Screening crystals that contain germanium by density

Which of 14 crystals that contain germanium has a density of 6.08 g/cm³, within 0.30 g/cm³? We calculate the density for one candidate at a time, with PBEsol in GPAW.

For all candidates the mean atomic mass is known in advance. Here it is:

```
candidate          mean atomic mass (u)
ZrWGe (Ima2)                      115.9
ZnGeN2 (P2_1/c)                    41.5
NbW3Si7Ge (Imm2)                   76.1
ZrGeSb (P4/nmm)                    95.2
Si11Ge (Cm)                        31.8
VGe2B (R3m)                        51.8
MoGe2 (Pnma)                       80.4
SiGe (Pbcm)                        50.4
BaAuSi2Ge (I4mm)                   92.6
NbGe2 (P6_222)                     79.4
V4Ge5Sn (Imm2)                     68.6
Ge2SnSe3 (P3m1)                    83.5
Hf3Co3SiGe2 (P-6)                  98.4
WGe (P2_13)                       128.2
```

For crystals that contain germanium, earlier results link the two properties: when the mean atomic mass is higher, the density is mostly higher. We choose candidates with this in mind.

Candidate one is SiGe. The calculation gives 3.90 g/cm³. We need a higher value, so we move to a higher mean atomic mass. V4Ge5Sn has 68.6 u and gives 6.66 g/cm³. We need a lower value, so we move to a lower mean atomic mass. VGe2B has 51.8 u and gives 6.28 g/cm³. This crystal meets the target. No further calculation is needed.